Among 10 films with (110) faces, we want one whose minimum direct gap comes to 1.980 eV, within 0.200 eV. Calculations run one candidate at a time with r2SCAN in the unnamed plane-wave code. We already have the mean nearest-neighbour distance for all candidates from earlier calculations. Here they are:

```
candidate      crystal structure                    film  mean nearest-neighbour distance (Å)
MgO(110)               rock salt                   4.5 Å                               2.0515
ThPdSn(110)         half-Heusler                   9.5 Å                               2.8063
Cs2SiF6(110)               Fm-3m                  12.5 Å                               2.0035
Si2N2O(110)               Cmc2_1                  14.1 Å                               1.6516
TaAgS3(110)                 Cmcm                   6.5 Å                               2.4089
InAs(110)            zinc blende                  19.4 Å                               2.6329
CdSe(110)                      –  8 Å, Se at the surface                               2.6685
HfCu2Se3(110)               C2/m                  11.2 Å                               2.4016
TiNiGe(110)         half-Heusler                   9.9 Å                               2.3755
GaN(110)             zinc blende                   9.5 Å                               1.9024
```

For films with (110) faces, earlier calculations suggest that the mean nearest-neighbour distance and the minimum direct gap tend to move in opposite directions: a larger mean nearest-neighbour distance mostly means a smaller minimum direct gap. That guides which candidate to try.

To start, we calculate InAs(110) and get 0.662 eV. Below the target. TaAgS3(110) has a smaller mean nearest-neighbour distance, 2.4089 Å, and gives 0.752 eV. That is too low, so a crystal with a smaller mean nearest-neighbour distance is next: MgO(110), whose mean nearest-neighbour distance is 2.0515 Å. It gives 1.889 eV. So this is the one, and no further candidates need checking.